Al3AsP2 (Imm2): matching a target volume per atom through the strain along [001] under uniaxial stress

For Al3AsP2 (Imm2), we looked for the strain along [001] under uniaxial stress at which the volume per atom was 21.482 Å³, give or take 0.010 Å³. We ran GFN1-xTB in tblite at one setting after another. We restricted ourselves to -1, 0, +1 and +2 %, because no calculations could be carried out at any other setting.

We started at 0 % and got 21.421 Å³. At this point the value was too low. We knew that stretching a crystal usually gives it more volume, so we chose +2 % as the next setting, on the side that this pointed to. It gave 21.556 Å³.

Using a linear estimate from the last two runs, we expected the target at about +0.9 %. The run at +1 %, the nearest available setting, gave 21.487 Å³. This was within the tolerance, so the search stopped here.